**Target electron affinity in films with (11-20) faces**

The aim is to find which of 14 films with (11-20) faces has an electron affinity of 4.215 eV, within 0.090 eV. The electron affinity is calculated for one candidate at a time with r2SCAN in GPAW. Earlier calculations give the band gap for every candidate, as shown in the following table.

```
candidate        crystal structure             film  band gap (eV)
Ba2PCl(11-20)                 R-3m            9.2 Å            1.5
Si3Sn(11-20)                  P3m1  8.0 Å, H-capped            1.7
GaInAs2(11-20)                P3m1            4.1 Å            2.0
HgZnTe2(11-20)                 R3m            4.4 Å            2.0
CsGeCl3(11-20)                 R3m           11.6 Å            3.1
NaInSe2(11-20)                R-3m            9.9 Å            1.4
YAlO3(11-20)                  R-3c           10.6 Å            4.8
RbBrO3(11-20)                  R3m           12.3 Å            4.6
AlGaBAs3(11-20)               P3m1            7.7 Å            1.1
Al2SbAs(11-20)                 R3m            6.3 Å            0.4
CdZnS2(11-20)                 P3m1            5.9 Å            2.7
AlInAs2(11-20)                 R3m            8.4 Å            1.6
AlGaSbAs(11-20)               P3m1            4.2 Å            1.9
MgZnSeS(11-20)                 R3m            8.0 Å            3.1
```

The candidates are films with (11-20) faces. For such films with (11-20) faces, earlier results link a larger band gap with a smaller electron affinity in most cases. The choice relies on this link.

For the first candidate, YAlO3(11-20), the electron affinity comes out as 2.035 eV. Below target. Next is Si3Sn(11-20), chosen for its smaller band gap (1.7 eV), with the result 3.135 eV. The result is too low, so the next candidate has a smaller band gap: Al2SbAs(11-20), at 0.4 eV. It gives 4.934 eV. Fitting a straight line to the last two points gives a target band gap near 0.9 eV. AlGaBAs3(11-20), with 1.1 eV, is the nearest candidate left and gives 4.269 eV. With this result the target of 4.215 eV is met, and the search stops after four runs.